### Finding the biaxial strain in the (0001) plane that gives WTeSe (P-6m2) the mean nearest-neighbour distance we want

At what biaxial strain in the (0001) plane does the mean nearest-neighbour distance of WTeSe (P-6m2) reach 2.6275 Å, to within 0.0009 Å? In this example we answer that question with PBE+D3(BJ) calculations in the unnamed plane-wave code. Only the following settings are available for the runs: -1.5, -0.75, 0, +0.75 and +1.5 %.

We begin at +1.5 %, which gives 2.6402 Å. With the value currently too high, we can use the fact that stretching a crystal usually moves its atoms apart. This points us to 0 %, which gives 2.6313 Å. Using a linear estimate based on the last two runs, the target should lie at about -0.64 %. We try -0.75 %, the nearest available setting, which gives 2.6271 Å. At -0.75 % the result is 2.6271 Å, which meets the target of 2.6275 Å. It took three runs.